# Which share of P replaced by Se puts the lattice parameter a of NbP (I4_1md) where I want it

Target for NbP (I4_1md): a lattice parameter a of 3.365 Å, within 0.001 Å. I change the share of P replaced by Se and calculate each setting with r2SCAN in VASP. For this, I am restricted to runs at 0, 5.56, 10 and 25 %.

Starting at 10 %, I get 3.350 Å. That falls short of the target. I needed a second point to see the direction and took 5.56 %: 3.339 Å.

Wrong direction. Next is 25 %, on the other side, which gives 3.365 Å. Done. 25 % gives 3.365 Å, close enough to 3.365 Å.

Below is each run I described above, listed in the order of running.

```
share replaced (%)  a (Å)
10                  3.350
5.56                3.339
25                  3.365
```